The aim is to find the strain along [100] under uniaxial stress at which Si2GeN4 (Pm) attains a transverse strain of 0.43 %, to within 0.09 %. Calculations with SevenNet-0+D3(BJ) in SevenNet provide the answer. Runs are available at -3, -1.5, +1.5 and +3 % and at no other settings.

At -3 %, the first calculation yields 0.89 %. The value so far is too high. Since a crystal that is stretched in one direction usually shrinks across it, the search moves to -1.5 %, which gives 0.44 %. This meets the target of 0.43 % within the tolerance, so no further runs are needed.